Which biaxial strain in the (100) plane brings the density of HfTi2VO8 (Cmm2) to 5.868 g/cm³? We accept anything within 0.009 g/cm³. To find out, we run PBEsol in GPAW. The catch is that runs exist for -1, -0.5, 0, +0.5 and +1 % and for nothing in between.

First try: 0 %. That gives 5.818 g/cm³.

Right now we are too low. From physics, stretching a crystal usually lowers its density. So the next run should use -1 %. That run gives 5.910 g/cm³.

A linear estimate from the last two points puts the target near -0.54 %. We run at -0.5 %, the closest available setting. That gives 5.864 g/cm³.

That result falls inside the tolerance. The search ends here, with three runs in total.

All the runs are collected in the table that follows. The order is the order in which they were made.

| strain (%) | density (g/cm³) |
|---|---|
| 0 | 5.818 |
| -1 | 5.910 |
| -0.5 | 5.864 |